The aim is to identify which of 8 crystals of the CsCl type has an elastic constant C12 of 139.04 GPa within 2.00 GPa. Candidates are calculated one after another with PBEsol in Quantum ESPRESSO.

The formation energy of each candidate, known from earlier calculations, is listed below.

| candidate | formation energy (eV/atom) |
|---|---|
| WMo | −0.02 |
| HfOs | −0.67 |
| FePt | −0.02 |
| CuAg | 0.12 |
| ZrRu | −0.64 |
| FeSi | −0.62 |
| TiMo | −0.04 |
| CoAg | 0.57 |

Earlier results for crystals of the CsCl type show that those with a higher formation energy mostly have a higher elastic constant C12. This is used to guide the choice of candidates.

A first calculation is made for WMo, yielding 192.54 GPa.

A lower formation energy is sought in the next candidate because the last result lies above the target. This leads to ZrRu, with −0.64 eV/atom, which gives 120.12 GPa.

Drawing a straight line through the last two points, the target should sit near a formation energy of −0.48 eV/atom. FeSi is nearest among those left, with −0.62 eV/atom, and comes out at 156.43 GPa.

The search was concluded without a match after three runs. Based on the results obtained and the rule used to guide the search, the sought crystal is expected to have a formation energy between −0.64 eV/atom and −0.62 eV/atom, but none of the untried candidates falls within this range. The closest result was obtained for FeSi, with 156.43 GPa.